The search varies the biaxial strain in the (001) plane until the density of Co4NiPd3 (Amm2) matches 10.181 g/cm³ within 0.010 g/cm³, using EAM in LAMMPS. Runs are possible at -3, -2, -1 and 0 % only.

The search begins at 0 %, which yields 10.014 g/cm³.

So far the result is too low, and stretching a crystal usually lowers its density. The next run therefore uses -1 % and yields 10.103 g/cm³.

By a linear estimate from the last two runs, the target lies at about -1.9 %. At the nearest setting, -2 %, the result is 10.182 g/cm³.

With this result inside the tolerance, the search concludes after three runs.